Mg3ZnO4 (P3m1): the biaxial strain in the (11-20) plane that gives a wanted mean nearest-neighbour distance

Question: which biaxial strain in the (11-20) plane gives Mg3ZnO4 (P3m1) a mean nearest-neighbour distance of 1.9709 Å, to within 0.0008 Å? Runs with LAMMPS 22 Jul 2025 at the rigid-ion Morse level settle it. We can run at -3, -1.5, 0, +1.5 and +3 % and at no other setting.

A first calculation at 0 % yields 1.9768 Å. With the value too high and given that stretching a crystal usually moves its atoms apart, the search continues at -1.5 %: 1.9724 Å. The last step went the right way but not far enough, so the next run is at -3 %. It gives 1.9705 Å. That matches 1.9709 Å within tolerance, so the search stops here, after three runs. Between the runs, an interpolation puts exactly 1.9709 Å near -2.68 %.

In order of execution, the runs were as follows.

| strain (%) | mean nearest-neighbour distance (Å) |
|---|---|
| 0 | 1.9768 |
| -1.5 | 1.9724 |
| -3 | 1.9705 |